At which share of Te replaced by Se does the lattice parameter c of Te (P3_121) come to 5.96 Å, within 0.04 Å? I settle this with PBEsol calculations in VASP. I can run the calculations only at the following settings: 0, 16.7, 50, 83.3 and 100 %.

The first run, at 16.7 %, gives 5.83 Å. Too low so far. Since a single point does not tell me the direction, I run at 0 % as well and obtain 5.96 Å. With this the target is met, and I close the search after two runs.